### Pressure needed to reach a target volume per atom for BiP3Te4Se2 (Imm2)

At which pressure does the volume per atom of BiP3Te4Se2 (Imm2) reach 23.60 Å³, within 0.10 Å³? Calculations with r2SCAN in VASP answer this. Sampling is restricted to 0, 2, 4 and 6 GPa, with nothing in between.

Starting at 0 GPa yields 25.95 Å³.

It is known that pressure lowers the volume per atom. With the current value too high, that points to 2 GPa, and the run there gives 24.67 Å³.

A straight line through the last two runs reaches the target at about 3.7 GPa. The nearest available setting, 4 GPa, gives 23.93 Å³.

That step went the right way but not far enough, so 6 GPa is next. It gives 23.31 Å³.

Outcome: no setting qualifies. The target, 23.60 Å³, sits between the results for the adjacent settings 4 GPa and 6 GPa, and both miss the tolerance. Best is 6 GPa, at 23.31 Å³. A linear estimate places the target near 5.1 GPa.